## Determination of the biaxial strain in the (110) plane at which InCoCuAu (F-43m) attains a target Fermi velocity

It was to be determined at which biaxial strain in the (110) plane the Fermi velocity of InCoCuAu (F-43m) comes to 4.736 ×10⁵ m/s within 0.010 ×10⁵ m/s. Calculations were performed with FLEUR MaX-R8.1 at the PBE level. Structural relaxation had been performed with LDA before the calculations reported here. Only the settings -3.6, -2.4, -1.2 and 0 % can be used for the runs.

At 0 %, a value of 4.501 ×10⁵ m/s was obtained in the first run. A value below the target was obtained in the first run, which used a setting at one end of the range. The search is therefore continued on the one remaining side, with -2.4 %. The result is 4.699 ×10⁵ m/s. Although the change was in the right direction, it was insufficient. A run at -3.6 %, further on, yielded 4.736 ×10⁵ m/s. The target of 4.736 ×10⁵ m/s is thus met within the tolerance, and the search is ended after three runs.

All runs described above are listed in the table below in the order in which they were performed.

| strain (%) | mean Fermi velocity (×10⁵ m/s) |
|---|---|
| 0 | 4.501 |
| -2.4 | 4.699 |
| -3.6 | 4.736 |